## How the biaxial strain in the (001) plane sets the band gap of SiGeS4 (I-4)

The task: find the biaxial strain in the (001) plane at which SiGeS4 (I-4) has a band gap of 3.87 eV, give or take 0.01 eV. Calculations with GLLB-SC, run in GPAW, will answer it. These calculations start from structures that had already been relaxed with PBEsol. Keep in mind that runs can only be done at the following settings: -1, 0, +1 and +2 %.

At 0 %, the first run comes out at 3.92 eV.
That is too high. With only one run, we do not yet know which way to go, so a second run is made at +2 %. It gives 4.00 eV.
Next, we draw a straight line through the last two points. It meets the target near −1.2 %, so we run at −1 %, the closest setting, and get 3.87 eV.
This result is close enough to the target of 3.87 eV, and the search stops here after three runs.

All of the runs discussed so far are collected in the following table, from first to last.

| strain (%) | band gap (eV) |
|---|---|
| 0 | 3.92 |
| 2 | 4.00 |
| −1 | 3.87 |